The goal is a crystal with a volume per atom of 30.83 Å³. A deviation of up to 0.70 Å³ is accepted. There are 15 crystals of space group Pm to choose from. We calculate them one by one with PET-MAD-S 1.6 in UPET.

The mean atomic mass of each candidate is already known. The table lists it.

| candidate | mean atomic mass (u) |
|---|---|
| SiGe15 | 69.8 |
| Ba7CaPb16 | 179.9 |
| GaIn2N3 | 56.9 |
| SiGe4Sn2Pb | 95.4 |
| TaVSe5 | 89.5 |
| Ga3InAs2N2 | 62.7 |
| SiGe | 50.4 |
| Ni3Cu3Sn2 | 75.5 |
| Hg8Te3Se3S2 | 143.0 |
| Al2In2SbAsP2 | 67.8 |
| Ge5SnTe6 | 104.0 |
| Zn3Cd3Te4SeS | 96.2 |
| NbMo2CN2 | 54.1 |
| Zr3Nb5Si8 | 60.2 |
| Al2RhRu | 64.5 |

The choice follows a trend seen in earlier results for crystals of space group Pm. Those with a higher mean atomic mass mostly have a larger volume per atom.

NbMo2CN2 is calculated first. It gives 11.17 Å³.

Too low. The next candidate should have a higher mean atomic mass. Hg8Te3Se3S2, at 143.0 u, gives 30.90 Å³.

This crystal meets the target of 30.83 Å³. No more candidates need testing.